Problem: which of 9 crystals of space group C2/m has a net spin moment per atom of 0.71 μB, to within 0.04 μB? We calculate the net spin moment per atom with r2SCAN in the unnamed plane-wave code, one candidate at a time. We did not relax the structures again, since they had already been relaxed with PBE. Previous calculations have already given the density of states at the Fermi level of all candidates, summarised below.

```
candidate  DOS at the Fermi level (states/eV per atom)
Mn3CrTe4                                          0.33
Mn3CoTe4                                          0.54
Al2Ga3Fe5                                         0.57
Cr2NiTe4                                          0.46
Ni5Pt                                             0.83
Mn3NiTe4                                          0.24
Mn5Al2Ga3                                         0.47
Fe4Ni                                             0.91
Cd4Co3                                            0.37
```

Previous results for crystals of space group C2/m indicate that the net spin moment per atom is mostly larger when the density of states at the Fermi level is higher. That helps us choose among the candidates.

For Fe4Ni, the first crystal we calculate, the net spin moment per atom is 2.34 μB.

The value exceeds the target, so Mn3CrTe4, with a lower density of states at the Fermi level of 0.33 states/eV per atom, comes next and gives 0.12 μB.

From the last two results, a linear estimate gives a density of states at the Fermi level of about 0.48 states/eV per atom. Among the crystals not yet calculated, Mn5Al2Ga3 is closest with 0.47 states/eV per atom. Its result is 1.37 μB.

A linear estimate from the last two points suggests a density of states at the Fermi level near 0.40 states/eV per atom. The closest remaining candidate is Cd4Co3, at 0.37 states/eV per atom, which gives 0.69 μB.

That makes it the crystal we set out to find.